Screening crystals that contain scandium for a given density

This section searches 12 crystals that contain scandium for a density of 5.94 g/cm³, with a tolerance of 0.10 g/cm³. The density of each candidate is computed in turn with the unnamed plane-wave code at the r2SCAN+SOC level.

Known values of mean atomic mass for each candidate are given in the table.

| candidate | structure | mean atomic mass (u) |
|---|---|---|
| La3ScO | Pm-3m | 96 |
| ScS | rock salt | 39 |
| ScTaS2 | P-6m2 | 73 |
| ScCuSe2 | I-42d | 67 |
| Sc2GaC | P6_3/mmc | 43 |
| ScAl3N4 | P-43m | 23 |
| Sc2C | Fd-3m | 34 |
| ScGeBiTe4 | I-4m2 | 120 |
| Sc2AlSi2 | Immm | 35 |
| Sc3Ga5N8 | P3m1 | 37 |
| ScGa2Ru | Heusler | 71 |
| ScIn2BN4 | P3m1 | 43 |

The choice was guided by earlier results for crystals that contain scandium, in which a higher mean atomic mass mostly comes with a higher density.

Starting with ScS, the calculated density is 3.62 g/cm³.

Because the result is too low, La3ScO is calculated next, as its mean atomic mass of 96 u is higher. It gives 5.89 g/cm³.

With this result the search is complete: this crystal is the one required.